**How to find the biaxial strain in the (100) plane that gives Sc3AlN4 (Pmmm) a wanted maximum zone-centre phonon frequency without LO shift**

We want to find the biaxial strain in the (100) plane at which Sc3AlN4 (Pmmm) has a maximum zone-centre phonon frequency without LO shift of 688.4 cm⁻¹, allowing 0.8 cm⁻¹ either way. Each run is a calculation with r2SCAN in VASP 6.6.1. Runs are available at -0.75, 0, +0.75 and +1.5 % and at no other settings.

We start at 0 % and get 699.2 cm⁻¹. We are above the target, so we need a second point to see the trend. At +0.75 % we get 694.4 cm⁻¹. A straight line through the last two runs reaches the target at about +1.69 %. The nearest available setting is +1.5 %, which gives 688.4 cm⁻¹. This is within the tolerance of the target, so the search ends here after three runs.